The aim here is to find the share of Mg replaced by Zn at which the lattice parameter c of MgCN2 (R-3m) comes to 14.147 Å, within 0.006 Å. Each step is a PET-MAD-S 1.6 calculation run in UPET. Since calculations could be done at 0, 33.3, 66.7 and 100 % only, the question must be answered among these values.

The search opens with a run at 100 %, which gives 14.027 Å. The first run used a setting at the end of the available range, and its result was too low. Only settings on one side therefore remain, and the next to try is 33.3 %, which gives 14.114 Å. From a straight line through the two latest points, the target should lie at roughly 8 %. A run at 0 %, the nearest setting to this, yields 14.146 Å. This is within the tolerance, so the search ends here.